This entry records a search for the biaxial strain in the (0001) plane that brings the density of InBP2 (R3m) to 4.315 g/cm³, with a tolerance of 0.020 g/cm³. Each run uses PBEsol in the unnamed plane-wave code. Results can only be obtained for -1.2, 0, +1.2 and +2.4 %.

The initial calculation, at 0 %, returns 4.360 g/cm³. At this stage the result is too high. It is known that stretching a crystal usually lowers its density, so the search moved to +2.4 %, which gave 4.203 g/cm³.

A straight line through the last two runs reaches the target at about +0.7 %. The nearest available setting is +1.2 %, which gives 4.281 g/cm³. Neither 0 % nor +1.2 % gives a result within the tolerance, although the target, 4.315 g/cm³, lies between them. The closer of the pair is +1.2 %, at 4.281 g/cm³. Interpolating linearly between them gives an estimate of about +0.7 %.

The runs discussed, in the order in which they were done:

| strain (%) | density (g/cm³) |
|---|---|
| 0 | 4.360 |
| 2.4 | 4.203 |
| 1.2 | 4.281 |